Calculations with GFN1-xTB in tblite 0.8.0 were used to determine the strain along [010] under uniaxial stress at which AlGaInP3 (Cm) attains a mean nearest-neighbour distance of 2.3983 Å, within 0.0006 Å. Only the settings -4.5, -3, -1.5 and 0 % are accessible in the present set of runs.

The first run, at 0 %, gives 2.4109 Å.
At this stage the result was too high. It is known that stretching a crystal usually moves its atoms apart, so -1.5 % was chosen next, giving 2.4079 Å.
Because the previous step did not go far enough, the next run was at -4.5 %. It gives 2.3981 Å.
No further settings were tried, as this value falls within the tolerance. The search thus required three runs.

Below, each run discussed in this section is listed in the sequence in which it was made.

| strain (%) | mean nearest-neighbour distance (Å) |
|---|---|
| 0 | 2.4109 |
| -1.5 | 2.4079 |
| -4.5 | 2.3981 |